Which of 8 crystals of space group Pn-3m has a band gap of 0.99 eV, within 0.02 eV? The band gap is calculated for one candidate at a time with WC in FLEUR. The crystal structures had been relaxed with PBE before these calculations.

For all candidates, the mean atomic mass is known in advance, as given in the following table.

```
candidate,mean atomic mass (u)
Hg3Bi2,203.9
Mg3As2,44.6
Mg3P2,27.0
Hg3As2,150.3
Cu2O,47.7
Ag2O,77.2
V2CoNi3Sn2,71.8
Mg3Sb2,63.3
```

Among crystals of space group Pn-3m, a higher mean atomic mass has mostly gone together with a smaller band gap in earlier results, and the choice of candidates is guided by this.

A first calculation for Hg3Bi2 yields 0.00 eV. Because this is too low, the search moves to Mg3As2, a crystal with a lower mean atomic mass of 44.6 u. Its result is 0.46 eV. With the result below the target, we continue with Mg3P2, whose mean atomic mass is lower at 27.0 u. It gives 1.00 eV. The search thus ends with this crystal, which meets the target within the tolerance.